This search looks for the biaxial strain in the (0001) plane at which the density of TaNb6N7 (P-6m2) equals 8.927 g/cm³, with a tolerance of 0.030 g/cm³. The calculations are done with MACE-MPA-0 in MACE 0.3.16. Only the settings -2.4, -1.2, 0, +1.2 and +2.4 % can be computed.

The search begins at +2.4 %, which gives 8.793 g/cm³. It is established that stretching a crystal usually lowers its density. With the value so far too low, the search continues at +1.2 %. The result is 8.942 g/cm³.

The search ends here, after two runs. The result is within the tolerance. By interpolation between the runs, the value of exactly 8.927 g/cm³ falls at about +1.32 %.